This search concerns Al5AsP4 (I-4): which biaxial strain in the (001) plane brings its band gap to 1.68 eV, within 0.02 eV? Each run is a calculation with r2SCAN in GPAW. Runs can be carried out at the following settings only: -3, -2, -1 and 0 %.

The first run, at 0 %, gives 1.90 eV.

The first value, obtained at the extreme setting, exceeds the target. Only one side is left open, and the next run, with −2 %, gives 1.72 eV.

The last step went the right way but not far enough, so the next run is at −3 %. It gives 1.63 eV.

Neither −3 % nor −2 % gives a result within the tolerance, although the target of 1.68 eV lies between them and no setting exists between the two. Of these, −2 % is closer, with 1.72 eV. By a straight line between the two results, the target would be reached at about −2.4 %.